Let's find which strain along a shortest lattice vector under uniaxial stress brings the mean nearest-neighbour distance of WMoO6 (single layer) to 1.790 Å, within 0.001 Å. The calculations use PBE in VASP. The set of possible runs is limited to -2.4, -1.2, 0, +1.2 and +2.4 %.

The first run, at 0 %, gives 1.786 Å. The value so far is too low. We know that stretching a crystal usually moves its atoms apart, so the next setting should lie on the side that corrects this. That points to +2.4 %, which gives 1.795 Å. A straight line through the last two results hits the target at roughly +1.1 %. The nearest setting to that is +1.2 %, which gives 1.790 Å. That meets the target of 1.790 Å within the tolerance. The search took three runs in total.